For YAl2InO6 (R32), the band gap depends on the biaxial strain in the (0001) plane. This search finds the biaxial strain in the (0001) plane that gives a band gap of 2.363 eV, within 0.007 eV. The calculations are done with PBE in Quantum ESPRESSO 7.5. Only the settings -3, -2, -1 and 0 % are available for runs.

A first calculation is made at 0 %. It returns 2.234 eV. The first run used the setting at one end of the range, and its value is too low. Only settings on one side of it remain. The next run uses -1 %. It gives 2.358 eV. This value lies within the tolerance. The search is complete after two runs.